From a set of 13 crystals that contain tantalum, a crystal with a formation energy of -0.735 eV/atom (tolerance 0.090 eV/atom) is sought. The calculations are carried out with r2SCAN in VASP, for one candidate at a time. Earlier calculations provide the mean nearest-neighbour distance for every candidate, as given in the following table.

| candidate | structure | mean nearest-neighbour distance (Å) |
|---|---|---|
| Hf2TaNbSi4 | Pmmm | 2.63 |
| TaClO2 | P4/mmm | 2.07 |
| TaNb3P2N2 | Pm | 2.20 |
| TaPdGe | P4/nmm | 2.62 |
| Sr2TaGaO6 | I4/m | 2.12 |
| Hf3TaSi8 | C222 | 2.59 |
| Ta2RuN3 | P-6 | 2.05 |
| TaV2N3 | I4/mmm | 2.02 |
| TiTaNbN3 | Imm2 | 2.14 |
| Ta2VC3 | Immm | 2.17 |
| TaNb | R-3m | 2.83 |
| TaWMo2P4 | Amm2 | 2.46 |
| ZrTaMoSi6 | P2 | 2.56 |

The search is guided by earlier results for crystals that contain tantalum: in these, a larger mean nearest-neighbour distance is mostly accompanied by a higher formation energy.

The search begins with TaNb, for which the calculated formation energy is 0.102 eV/atom. Too high, so Hf3TaSi8 is tried next, with a smaller mean nearest-neighbour distance of 2.59 Å. Its result is -0.469 eV/atom. From the last two results, a linear estimate suggests a mean nearest-neighbour distance of about 2.48 Å. The nearest candidate still available is TaWMo2P4, with a mean nearest-neighbour distance of 2.46 Å. It returns -0.696 eV/atom. This lies within the tolerance around the target of -0.735 eV/atom, so this crystal is the one sought. The search required three runs.